# The strain along [010] under uniaxial stress that gives GaNi2As (Pmn2_1) a chosen mean nearest-neighbour distance

Calculations with PET-OMAD-S, run in UPET, were used to find the strain along [010] under uniaxial stress that brings the mean nearest-neighbour distance of GaNi2As (Pmn2_1) to 2.352 Å, allowing a deviation of 0.001 Å. Calculations for this entry are available only at -1, 0, +1 and +2 %.

Starting at 0 %, the calculation gives 2.346 Å. So far the result is too low. It is known that stretching a crystal usually moves its atoms apart, so +1 % is the natural next step, and it gives 2.348 Å. That moved toward the target without reaching it. Going further, to +2 %, gives 2.352 Å. At +2 % the calculation gives 2.352 Å, which is close enough to 2.352 Å. In all, three runs were needed.